**Tuning the c-axis product of resistivity and mean free path of IrO2 (rutile) by varying the pressure**

Using r2SCAN in the unnamed code, we searched for the pressure at which IrO2 (rutile) has a c-axis product of resistivity and mean free path of 15.886 ×10⁻¹⁶ Ω m², within 0.009 ×10⁻¹⁶ Ω m². Only 0, 1.5, 3 and 4.5 GPa are available as settings for the runs.

Starting at 0 GPa, we obtain 16.076 ×10⁻¹⁶ Ω m². An extreme setting was tried first. It gave a value that was too high, which left settings on one side only. The second run, with 1.5 GPa, gave 16.003 ×10⁻¹⁶ Ω m². A straight line through the last two runs points to about 3.9 GPa. The run at 4.5 GPa, the nearest setting, gives 15.887 ×10⁻¹⁶ Ω m². This meets the target within the tolerance. The search required three runs.